Which of 12 crystals that contain nitrogen has a band gap of 4.147 eV, within 0.100 eV? To find out, I calculated the band gap for one candidate at a time. I used PBE in GPAW. A relaxation with LDA was done first. The calculations here use the resulting structures.

The table below shows the known mean atomic mass of each candidate.

```json
[
  {"candidate": "Sc3AlN (Pm-3m)", "mean atomic mass (u)": 35},
  {"candidate": "HfMoCN (P3m1)", "mean atomic mass (u)": 75},
  {"candidate": "GaAlN2 (Pmc2_1)", "mean atomic mass (u)": 31},
  {"candidate": "CdSnN2 (R3m)", "mean atomic mass (u)": 65},
  {"candidate": "Nb3Al3N8 (P-6)", "mean atomic mass (u)": 34},
  {"candidate": "ScAlN2 (Cm)", "mean atomic mass (u)": 25},
  {"candidate": "Si3N4 (I-43d)", "mean atomic mass (u)": 20},
  {"candidate": "W2N (I4_1/amd)", "mean atomic mass (u)": 127},
  {"candidate": "V3CN2 (R32)", "mean atomic mass (u)": 32},
  {"candidate": "Ga3AlN4 (Cm)", "mean atomic mass (u)": 37},
  {"candidate": "KNO3 (Pmmn)", "mean atomic mass (u)": 20},
  {"candidate": "Al2InN3 (Cm)", "mean atomic mass (u)": 35}
]
```

We use a trend to guide the search. For crystals that contain nitrogen, earlier results link a higher mean atomic mass to a smaller band gap in most cases.

1. The first crystal to be calculated is W2N. It gives 0.000 eV.
2. The last result is below the target. So I looked for a lower mean atomic mass. Ga3AlN4 has a mean atomic mass of 37 u and gives 2.704 eV.
3. The result falls short of the target. The next crystal needs a lower mean atomic mass. Si3N4 fits this with 20 u. Its result is 4.145 eV.

This crystal meets the target. No further candidates need to be checked.